I wanted to know at which biaxial strain in the (001) plane the effective electron mass of KLaZr2O6 (I-42m) reaches 1.078 mₑ, within 0.040 mₑ. I answered this with calculations using r2SCAN in VASP 6.6.1. Calculations are possible at -3.6, -2.4, -1.2 and 0 % only, and at no other setting.

My first run was at 0 %, and the result is 3.863 mₑ.
At the extreme setting used first, the result was too high. I therefore turned to the remaining side and ran -2.4 %, which gives 1.199 mₑ.
Not yet far enough, though in the right direction. At -3.6 % the result is 1.096 mₑ.
The run at -3.6 % gives 1.096 mₑ and meets the target of 1.078 mₑ, after three runs.